The aim is to find the biaxial strain in the (001) plane at which SiGeSn2O8 (P2/m) has a density of 6.05 g/cm³, within 0.01 g/cm³. Method: PBE in the unnamed plane-wave code. The available settings are 0, +0.75, +1.5 and +2.25 %, and no others can be run.

Starting at +2.25 % gives 5.93 g/cm³.

The value so far is too low. Since stretching a crystal usually lowers its density, the next setting is +0.75 %. It gives 6.01 g/cm³.

A straight line through the two latest runs points to about 0.00 %. The run at 0 %, closest to it, gives 6.05 g/cm³.

The result lies within the tolerance, so no further run is needed.